## LaTiO3 (cubic perovskite): finding the biaxial strain in the (001) plane that gives a chosen strain normal to the plane

Which biaxial strain in the (001) plane brings the strain normal to the plane of LaTiO3 (cubic perovskite) to 1.1 %, within 0.2 %? Calculations with optB88-vdW, carried out in VASP, settle this. The settings open to calculation are -2.4, -1.2, +1.2 and +2.4 %.

The search starts at +2.4 %, where the value is -1.7 %. At this stage the value is too low. Because a crystal that is stretched in a plane usually gets thinner across it, the search moves to -1.2 %. The result is 1.0 %. This meets the target of 1.1 % within the tolerance. The search stops after two runs.